Finding the strain along [0001] under uniaxial stress that gives Li8PbO6 (R-3) the wanted uniaxial stress

At which strain along [0001] under uniaxial stress does the uniaxial stress of Li8PbO6 (R-3) reach 1.1 GPa, within 0.2 GPa? To answer this, we ran PBEsol calculations in VASP. We only have calculations at -1.6, -0.8, +0.8 and +1.6 %, so those are the settings to choose from.

The first run, at -0.8 %, gives -1.1 GPa.
The value so far is too low. Since more stretching needs more tensile stress, the next setting to try is +0.8 %, which gives 1.1 GPa.
That meets the target: at +0.8 % the value is 1.1 GPa, after two runs.